This section searches 13 crystals of space group Fm-3m for one with a volume per atom of 36.2 Å³. A deviation of 1.0 Å³ is allowed. Each candidate is calculated separately with r2SCAN in the unnamed plane-wave code. The mean atomic mass is already known for every candidate. It is listed in the table below.

| candidate | mean atomic mass (u) |
|---|---|
| Cs2GePbBr6 | 103 |
| Cs2InSbBr6 | 98 |
| Ba2YSbO6 | 58 |
| BaSrNb2O6 | 51 |
| Sr2LaNbO6 | 50 |
| Ta3W | 182 |
| Ba2TiMoO6 | 51 |
| Cs2SnBr6 | 96 |
| MgSn2TeO6 | 49 |
| TaFePb2O6 | 75 |
| GaGe3 | 72 |
| NaLaZr2O6 | 44 |
| GaSi3 | 38 |

The choice of candidate follows earlier results. For crystals of space group Fm-3m, the mean atomic mass and the volume per atom mostly rise together.

The search begins with Sr2LaNbO6. Its volume per atom is 15.9 Å³. The last result is below the target. So I looked for a higher mean atomic mass. Cs2GePbBr6 has a mean atomic mass of 103 u and gives 37.7 Å³. From the last two results, a straight line points to a mean atomic mass near 99 u. Among those left, Cs2InSbBr6 has the closest value, 98 u. The calculation gives 39.7 Å³. With Cs2InSbBr6, the search moved in the wrong direction. This goes against the rule of thumb. Other things besides the mean atomic mass must matter. The next step follows. Since the value is too high, the search moves to a lower mean atomic mass. The next candidate is TaFePb2O6, with 75 u. It gives 12.8 Å³. The last two results define a straight line. On this line, the target lies at a mean atomic mass of about 95 u. The next candidate is Cs2SnBr6, with 96 u. It gives 36.8 Å³. This crystal meets the target. No further candidates need to be checked.